Sought: the biaxial strain in the (001) plane that gives CsCl (CsCl type) a minimum direct gap of 4.98 eV ± 0.01 eV. Method: revPBE. Program: SIESTA. Calculations are available only at 0, +0.5, +1 and +1.5 %.

An initial calculation at 0 % gives 5.14 eV. Run 1 was placed at a boundary setting and returned a value above the target. All remaining candidates lie on one side of it. The next run, at +0.5 %, returned 5.09 eV.

By a linear estimate from the two latest runs, the target lies at about +1.60 %. The run is made at +1.5 %, the nearest possible setting, and gives 4.98 eV. This is within the tolerance of the target, and the search ends.